The aim is to find the strain along [100] under uniaxial stress at which TaNbMoP3 (Amm2) has a transverse strain of 0.3 %, within 0.1 %. Each run is a PBEsol calculation in VASP. The choice of setting is restricted to -2, -1, +1 and +2 %.

The search begins at +2 %, which gives -0.8 %.

The search moves to -1 %, because the value is too low and a crystal that is stretched in one direction usually shrinks across it. At -1 % the result is 0.4 %.

This matches the target within tolerance. Two runs in total.

By interpolation, the setting for exactly 0.3 % is about -0.75 %.